**Target volume per atom of NbO2 (I4_1/amd): search over the biaxial strain in the (001) plane**

We search for the biaxial strain in the (001) plane that gives NbO2 (I4_1/amd) a volume per atom of 12.360 Å³ within 0.060 Å³. The volume per atom is calculated with PBE in CP2K. Only the settings -3, -1.5, 0, +1.5 and +3 % are available for calculation.

The first run, at 0 %, gives 12.052 Å³.

The search has so far given a value that is too low. We used the fact that stretching a crystal usually gives it more volume to choose the next setting. That setting is +1.5 %. The result is 12.354 Å³.

The deviation from 12.360 Å³ is within the tolerance. In total, the search took two runs.